To find the biaxial strain in the (001) plane that gives SiGe5N8 (Pm) a band gap of 2.58 eV (within 0.02 eV), I ran VASP 6.6.1 with PBEsol at several settings. We can only run it at -1.5, -0.75, 0, +0.75 and +1.5 %.

First I tried 0 %. The result was 2.51 eV. That was below the target, and one run can't show the direction. A second run at −1.5 % gave 2.62 eV.

From the last two runs, a linear estimate gives roughly −0.95 %. So I ran −0.75 %, the nearest setting. That gave 2.57 eV. This lies within the tolerance of the target. The search took three runs.

This table sums up the runs above, in order.

| strain (%) | band gap (eV) |
|---|---|
| 0 | 2.51 |
| −1.5 | 2.62 |
| −0.75 | 2.57 |